Finding the biaxial strain in the (0001) plane that gives RbBrO3 (R3m) a chosen minimum direct gap

We want to find the biaxial strain in the (0001) plane at which the minimum direct gap of RbBrO3 (R3m) reaches 4.113 eV, within 0.005 eV. To answer this, we run r2SCAN calculations in GPAW. The settings open to us are limited to -1, -0.5, 0, +0.5 and +1 %, so only these can be considered.

We begin at 0 %, which gives 4.136 eV.

Since the result is too high and one run does not show which way to move, a second run follows at -0.5 %. It yields 4.111 eV.

This value is close enough to the target, so the search is finished.